Our goal here is a strain normal to the plane of 1.17 % for SnS (Cmcm), within 0.10 %. We vary the biaxial strain in the (010) plane and calculate each setting with r2SCAN in VASP. The settings we can actually compute are -2, -1, +1 and +2 %, and that is the full list.

Running first at +2 %, we get -0.79 %. Right now we are too low. Here the physics helps: a crystal that is stretched in a plane usually gets thinner across it. That points us to +1 %, which gives -0.47 %. Good direction, too short a step. We go further, to -1 %, and get 0.47 %. The linear estimate from the last two runs puts the target at about -2.5 %. So we go to -2 %, the nearest setting we have, which gives 1.14 %. This one lands close enough to 1.17 %, inside the tolerance, and the search ends.